### A search among films that contain gallium for a given ionisation energy

Among 9 films that contain gallium, one with an ionisation energy of 5.5 eV (tolerance 0.1 eV) is sought. Candidates are calculated one after the other with PBE in the unnamed code.

The table below gives the band gap of the candidates, as obtained in earlier calculations.

| candidate | crystal structure | film | band gap (eV) |
|---|---|---|---|
| GaAlP2(11-20) | R3m | 11.7 Å | 1.23 |
| Al4Ga6Bi5Sb5(11-20) | – | 9 Å, Bi at the surface | 0.53 |
| GaBP2(11-20) | P3m1 | 7.1 Å | 0.95 |
| Ga5As4P(11-20) | R3m | 8.1 Å | 1.12 |
| Al2Ga2SbAs3(11-20) | R3m | 8.3 Å | 0.99 |
| Al2GaAs2P(010) | Cm | 10.0 Å | 0.90 |
| Al5Ga5In5As9P6(010) | – | 10 Å, P at the surface | 0.83 |
| Ga4SbAs2P(010) | Cm | 8.2 Å | 1.03 |
| Ca4LiGaAs4(010) | Cm | 6.4 Å | 0.38 |

Among films that contain gallium, a larger band gap has mostly gone together with a higher ionisation energy in earlier results. The search uses this as a guide.

For Ca4LiGaAs4(010), the first crystal calculated, the result is 3.6 eV. Since the value is too low, the next candidate is GaAlP2(11-20), with a larger band gap of 1.23 eV. Its result is 5.5 eV. It matches the target of 5.5 eV within the tolerance, and the search stops after two runs.